For BaAg2SnSe4 (I222), the strain along [001] under uniaxial stress is sought that yields a transverse strain of 0.865 %, with a tolerance of 0.090 %. Answers are obtained from PBE calculations carried out with GPAW. Calculations could be carried out only at -3, -1.5, +1.5 and +3 %.

The first run, at +1.5 %, gives -0.452 %. The value obtained so far is too low. Since a crystal that is stretched in one direction usually shrinks across it, the next run used -1.5 %, which gave 0.454 %. From a linear estimate through the last two points, the target is expected near -2.9 %. We therefore run at -3 %, the closest available setting, and obtain 0.918 %. This value lies within the tolerance, and the search therefore ends after three runs.